**Refractive index among crystals with the zinc-blende structure**

Which of these 9 crystals with the zinc-blende structure has a refractive index of 2.2, within 0.1? Each candidate is calculated in turn, with PBE+D3(BJ) in VASP. From earlier calculations, the band gap is known for every candidate. It is listed below.

| candidate | band gap (eV) |
|---|---|
| BeSe | 2.6 |
| GeC | 1.6 |
| BP | 1.2 |
| GaN | 1.7 |
| MgSe | 2.7 |
| BSb | 0.7 |
| SiC | 1.4 |
| GaP | 1.6 |
| ZnSe | 1.3 |

Among crystals with the zinc-blende structure, earlier results link the two properties. When the band gap is larger, the refractive index is mostly lower. The choice follows this.

For ZnSe, the first candidate, the calculation gives 2.7. Too high. Next comes a crystal with a larger band gap, BeSe (2.6 eV). Result: 2.5. The last result is too high. So a crystal with a larger band gap is next: MgSe, with 2.7 eV. It gives 2.2. The result is within the tolerance. The search ends with this crystal.